At which share of In replaced by Al does the volume per atom of InO (I4/mmm) reach 12.82 Å³, to within 0.30 Å³? Calculations with SG4 in VASP 6.6.1 can answer that. The search is confined to 0, 25, 50, 75 and 100 %, as these are the only settings at which runs can be made.

A first calculation is made at 25 %. It returns 16.73 Å³. Too high, then. To learn which way the value moves, a second calculation at 0 % follows, and it yields 18.22 Å³. Drawing a straight line through the last two results points to roughly 91 %. The closest setting on offer, 100 %, yields 12.80 Å³. With that, the target of 12.82 Å³ is met within the tolerance after three runs.